We look for a crystal among 12 crystals that contain zirconium with a density of 9.4 g/cm³. A result within 0.2 g/cm³ counts. Each candidate is calculated on its own with PBEsol in VASP.

The table below gives the known mean atomic mass of every candidate.

```
candidate   structure  mean atomic mass (u)
ZrMn2SnO6          R3                    42
Zr3Hf2TiN4         Cm                    73
ZrHfS4           Pmmn                    66
Zr4TiO10       I4/mmm                    38
ZrAg2          I4/mmm                   102
KLaZrSnO6         I-4                    48
MgZrTiO5         Amm2                    30
SrCaZrRuO6       Pmmm                    42
KSrZrNbO6      P4/nmm                    41
Zr5HfO6           P-6                    61
ZrSiO4           R-3m                    31
Zr2HfTiSe8       Amm2                    87
```

Earlier results for crystals that contain zirconium show a trend. Those with a higher mean atomic mass mostly have a higher density. I used this to choose the next candidate.

We start with KLaZrSnO6. The result is 6.0 g/cm³. The result is below the target. The next candidate should have a higher mean atomic mass. We choose ZrAg2, at 102 u. It gives 9.3 g/cm³. This is within the tolerance. So this crystal is the one, found after two runs.